# Strain along a shortest lattice vector under uniaxial stress required for a target band gap in WS2 (single layer)

This section finds, by r2SCAN calculations in GPAW, the strain along a shortest lattice vector under uniaxial stress at which the band gap of WS2 (single layer) comes within 0.008 eV of 1.790 eV. Calculations are available only at -0.5, 0, +0.5 and +1 %.

At 0 %, the calculation yields 1.889 eV. The value exceeds the target. One run does not show which way to go, so the next is at -0.5 %, giving 1.942 eV.

By a linear estimate from the two latest runs, the target lies at about +0.93 %. The run is made at +1 %, the nearest possible setting, and gives 1.788 eV. This is within the tolerance of the target, and the search ends.